Search over pressure for a target change in volume per atom of Ga2TeSe (P-6m2)

For Ga2TeSe (P-6m2), the pressure is sought at which the change in volume per atom equals -9.437 % to within 0.300 %. The runs were made in VASP 6.6.1 with PBE+D3(BJ). For this question, results can be obtained at 1, 2, 3 and 4 GPa only.

A first run was made at 3 GPa, giving -7.702 %. The result is too high. Since one run does not show which way to go, a second run was made at 2 GPa, giving -5.659 %.

According to a straight line through the last two points, the target lies at about 3.8 GPa. A run at the nearest setting, 4 GPa, yielded -9.458 %. As the target is reached within the tolerance, the search is stopped. Three runs were made in all.